Which of 12 crystals that contain indium has a band gap of 1.321 eV, to within 0.050 eV, is determined by calculating one candidate after another with AM05 in SIESTA 5.4.2. The structures used here were obtained from a previous relaxation with PBEsol.

The candidates are listed below together with their mean atomic masses, which are known in advance.

```
candidate      structure  mean atomic mass (u)
Sc2InN3           I4/mmm                 41.13
Al2In2As3P          Pmm2                 67.42
AlInSbP              R3m                 73.63
AlGa3In2Sb6         P3m1                 99.70
AlGaIn3P5             Cm                 59.60
Al2InSb2As         I-4m2                 81.20
Ti4In2BO           P-3m1                 55.99
Al3InN4             P3m1                 31.47
GaInO3          P6_3/mmc                 46.51
AlInAsP              R3m                 61.92
AlGaIn4Sb2As4       P3m1                 91.60
InAg             WC type                111.34
```

The choice of the next candidate was guided by earlier results for crystals that contain indium, according to which the band gap mostly falls as the mean atomic mass rises. A first calculation is performed for Al2InSb2As and yields a band gap of 0.462 eV. Since the value is too low, the search moves to a lower mean atomic mass. For Sc2InN3, with 41.13 u, 0.451 eV is obtained. The result for Sc2InN3 departs from the target despite the rule of thumb. Since the mean atomic mass is evidently not all that matters, the search is continued with the remaining candidates. With the result below the target, Al3InN4 is selected next for its lower mean atomic mass of 31.47 u. This yields 1.327 eV. The search ends with Al3InN4, for which 1.327 eV is obtained, meeting the target of 1.321 eV.